Among 10 crystals that contain silicon, we seek one whose volume per atom is 14.84 Å³ within 0.50 Å³, calculating candidates one by one with PET-OMat-S in UPET 0.3.1.

For all candidates, the mean atomic mass is available beforehand:

```
candidate           mean atomic mass (u)
VCrSiC (R3m)                       35.76
SiGe2C (Pmn2_1)                    46.34
Si3C (R3m)                         24.07
Hf3Ti4NbSi8 (Pmm2)                 65.28
Co7IrSi4 (Pmm2)                    59.76
LaZn3Si2 (P6/mmm)                  65.20
Y2Pt2SiTe (R3m)                   120.61
HfPtSi (Pnma)                     133.89
VCo2Si6 (P-3m1)                    37.48
Si3Ge7 (Imm2)                      59.27
```

Within crystals that contain silicon, those with a higher mean atomic mass have mostly shown a larger volume per atom in earlier results, and the selection follows this rule.

For Y2Pt2SiTe, the first candidate, the result is 23.16 Å³. The value is too high, which points to a lower mean atomic mass. The next candidate, Si3Ge7 at 59.27 u, gives 22.68 Å³. This is too high, so a crystal with a lower mean atomic mass is next: Si3C, with 24.07 u. It gives 14.84 Å³. This is the crystal that matches 14.84 Å³, found after three runs.